## Target volume per atom for Ga6In2Se5S3 (P3m1): scan of biaxial strain in the (0001) plane

Which biaxial strain in the (0001) plane gives Ga6In2Se5S3 (P3m1) a volume per atom of 23.67 Å³ within 0.04 Å³? Runs with PET-OMat-S+D3(BJ) in UPET 0.3.1 answer this. Runs are possible only at -2.25, -1.5, -0.75 and 0 %.

At 0 %: 24.46 Å³.

Current value: too high. Because stretching a crystal usually gives it more volume, the search moves to -0.75 % and obtains 24.19 Å³.

The last two runs, joined by a straight line, put the target near -2.19 %. At -2.25 %, the closest setting available: 23.67 Å³.

The search is complete after three runs, as this result lies within tolerance.